One at a time, 12 crystals of space group P3m1 are calculated with r2SCAN+D3(BJ) in VASP 6.6.1 until one reaches a density of 5.3 g/cm³, within 0.2 g/cm³.

The table lists the known mean atomic mass of each candidate.

```
candidate   mean atomic mass (u)
Sc8TeSe3                    60.3
ReMoTeSeS2                  92.1
NbMoTeSe3                   92.2
Mg2ZnAs2                    52.8
Cd5PbSe3S3                  91.9
Al2BP3                      26.3
GaInSb2                    107.0
PtSnTe4                    137.4
AlB3As2N6                   24.4
TiPBr                       52.9
Ge3Sn                       84.1
Ge2PbC3                     64.7
```

Among crystals of space group P3m1, earlier results link a higher mean atomic mass to a higher density in most cases. The search uses this.

The first run, on Mg2ZnAs2, yields 4.5 g/cm³. This is too low, so the next candidate has a higher mean atomic mass: Sc8TeSe3, at 60.3 u. It gives 4.3 g/cm³. Contrary to the rule, the result for Sc8TeSe3 is further from the target. Other factors besides the mean atomic mass play a part, and the search proceeds. Since the result lies below the target, Cd5PbSe3S3 comes next, with a higher mean atomic mass of 91.9 u. Its value is 5.4 g/cm³. With this result, the crystal sought is found after three runs.